### Looking through crystals with the half-Heusler structure for a set value of elastic constant C11

The question: which of 14 crystals with the half-Heusler structure has an elastic constant C11 of 72.87 GPa, within 7.00 GPa? We calculate the elastic constant C11 with LDA in VASP, one candidate at a time. From earlier calculations we already know the volume per atom of each candidate:

```
candidate  volume per atom (Å³)
HfRhP                     16.78
MgInGe                    23.21
NaAlGe                    20.30
ScNiSb                    17.83
LiCdN                     12.05
NiRuSi                    13.27
TiPtGe                    16.96
CsKO                      23.89
LiZnP                     14.72
AlCuRh                    14.44
AlAgGe                    18.66
LiZnAs                    16.35
CaLiBi                    29.25
MgPtSb                    20.20
```

We can use a trend from earlier results. For crystals with the half-Heusler structure, the elastic constant C11 is mostly lower where the volume per atom is larger.

1. The first candidate, HfRhP, comes out at 249.62 GPa.
2. The value is too high. Going to a larger volume per atom, the next candidate is CaLiBi at 29.25 Å³, giving 53.82 GPa.
3. Below the target, so we choose CsKO, whose volume per atom of 23.89 Å³ is smaller, and obtain 73.61 GPa.

This crystal meets the target, and we stop after three runs.